**Finding the biaxial strain in the (001) plane that sets the density of AlAs (rock salt)**

At what biaxial strain in the (001) plane does the density of AlAs (rock salt) reach 4.71 g/cm³, to within 0.02 g/cm³? We answer this with calculations using PET-OMAD-S in UPET. It should be borne in mind that the computations are limited to -3, -1.5, 0, +1.5 and +3 %.

At -3 % the calculation gives 4.91 g/cm³. Our value is too high at this stage. Since stretching a crystal usually lowers its density, the next setting to try is 0 %, and it gives 4.70 g/cm³. That result is close enough to the target of 4.71 g/cm³, and the search ends after two runs. By interpolation between the runs made, the value would equal 4.71 g/cm³ at roughly -0.14 %.